# Finding the biaxial strain in the (0001) plane at which Ba2NF (P-3m1) reaches a target density

We want the biaxial strain in the (0001) plane at which Ba2NF (P-3m1) has a density of 5.454 g/cm³. A tolerance of 0.020 g/cm³ is allowed. The runs use PBE in VASP 6.6.1. Runs are possible only at 0, +1.5, +3 and +4.5 %.

The first run is at +3 %. It gives 5.331 g/cm³. We try 0 % next, because the value is too low and stretching a crystal usually lowers its density. The run gives 5.604 g/cm³. The linear estimate from the last two runs is about +1.6 %. We take +1.5 %, the closest available setting. The result is 5.466 g/cm³. This is within the tolerance. The search ends after three runs.